The task is to find, among 8 crystals that contain boron, one whose minimum direct gap equals 0.67 eV to within 0.07 eV. Candidates are calculated one after another with LDA, using CP2K. Earlier calculations provide the formation energy of each candidate, as listed below.

| candidate | structure | formation energy (eV/atom) |
|---|---|---|
| Al2GaB3As6 | P3m1 | -0.0005 |
| B5P3N2 | R3m | -0.4357 |
| YAl4BN6 | P3m1 | -1.4213 |
| InBN2 | P-62m | -0.3314 |
| B6AsP2N3 | P31m | -0.3398 |
| Al3B3PN5 | Amm2 | -0.7957 |
| GaB5P3N3 | Amm2 | -0.1920 |
| BN | zinc blende | -1.6440 |

The choice of candidates is guided by a trend seen in earlier results for crystals that contain boron, in which a higher formation energy is mostly accompanied by a smaller minimum direct gap. For Al2GaB3As6, the first crystal examined, the result is 0.20 eV. With the value below the target, GaB5P3N3 is chosen for its lower formation energy of -0.1920 eV/atom. Its result is 0.40 eV. The target should lie near a formation energy of -0.4505 eV/atom, by a straight line through the last two results. B5P3N2 has -0.4357 eV/atom, the nearest value left. The calculation gives 1.45 eV. Linear estimation gives a formation energy of about -0.2547 eV/atom for the target. Among the candidates left, InBN2 lies nearest at -0.3314 eV/atom, and its result is 1.11 eV. No crystal emerged from this search. According to the results and the rule that steered it, the crystal in question ought to have a formation energy of between -0.3314 eV/atom and -0.1920 eV/atom, but none of the candidates still untried lies there. The nearest value, 0.40 eV, belonged to GaB5P3N3.